The aim of this part was to find the strain along [11-20] under uniaxial stress at which the transverse strain of SiTe2 (CdI2 type) reached -0.3 %, within 0.1 %. To answer this, calculations were run with r2SCAN+D3(BJ) in the unnamed plane-wave code. Because runs were possible at -2, -1, +1 and +2 % only, the search was restricted to this set of settings.

The first run, at +2 %, gave -0.8 %. At this point the value was too low. From physics, a crystal that is stretched in one direction usually shrinks across it. Following this, +1 % was run next and gave -0.4 %. This met the target of -0.3 % within the tolerance, so the search was complete.